Finding the share of Mo replaced by Zr at which WMo3Se8 (Pmm2) reaches a chosen lattice parameter c

Using VASP and rev-vdW-DF2, we look for the share of Mo replaced by Zr at which the calculated lattice parameter c of WMo3Se8 (Pmm2) equals 5.8813 Å, allowing a deviation of 0.0300 Å. The set of possible settings is fixed: runs can be made at 0, 33.3, 66.7 and 100 %, but not at any other value.

As a starting point we take 66.7 %, and the result is 6.0824 Å. This is too high, and from a single run we cannot tell which way to go, so we make a second run at 100 %. It gives 6.2379 Å.

If we draw a straight line through the two most recent results, it meets the target near 24 %. We therefore run at 33.3 %, the closest setting we can use, and get 5.8819 Å. This result is within the tolerance, which completes the search.